The lattice parameter a of NaCl (rock salt) is to be brought to 5.386 Å, within 0.010 Å, by adjusting the pressure. Each setting is calculated with r2SCAN using VASP. Calculations are available only at the following settings: 0, 2, 4 and 6 GPa.

A first calculation at 6 GPa gives 5.317 Å.

As the result to date is too low, and because pressure usually shortens the lattice parameters, the search moves to 4 GPa. This gives 5.392 Å.

This value is acceptable, being within the tolerance, and the search concludes with two runs in all.

Between the runs, interpolation puts exactly 5.386 Å at about 4.16 GPa.